The lattice parameter c of ZrNbN2 (Pmma) as a function of share of N replaced by O

We want to find the share of N replaced by O at which ZrNbN2 (Pmma) has a lattice parameter c of 5.3591 Å, to within 0.0008 Å. The calculations use PET-OMat-S in UPET 0.3.1. Only the settings 0, 6.25, 12.5 and 25 % can actually be computed here.

Our first calculation is at 25 %, and it gives 5.3467 Å. We started at the edge of the range and landed too low. From here the search can only go one way, so we try 12.5 %. This gives 5.3566 Å. Right direction, too small a step. Going on to 6.25 % gives 5.3595 Å. The run at 6.25 % gives 5.3595 Å, close enough to 5.3591 Å, and we stop after three runs. Interpolated between the runs, the setting for exactly 5.3591 Å comes out near 7.11 %.